Determination of the strain along [11-20] under uniaxial stress at which Ba2SrTi3O9 (P-3m1) attains a specified density

At what strain along [11-20] under uniaxial stress does the density of Ba2SrTi3O9 (P-3m1) reach 5.69 g/cm³, within 0.01 g/cm³? Calculations with MACE-MPA-0 in MACE are used to answer this. Results can be obtained at -3, -2, -1 and 0 % and at no other setting.

The search begins at 0 %, which gives 5.61 g/cm³. The last value was too low, and stretching a crystal usually lowers its density. Accordingly, -1 % is tried next and yields 5.64 g/cm³. A straight line through the last two runs reaches the target at about -2.7 %. The nearest available setting, -3 %, gives 5.69 g/cm³. This falls within the tolerance of the target, so the search ends.

For reference, the runs are set out below in the order in which they were made.

\begin{tabular}{lr}
\hline
strain (\%) & density (g/cm³) \\
\hline
0 & 5.61 \\
-1 & 5.64 \\
-3 & 5.69 \\
\hline
\end{tabular}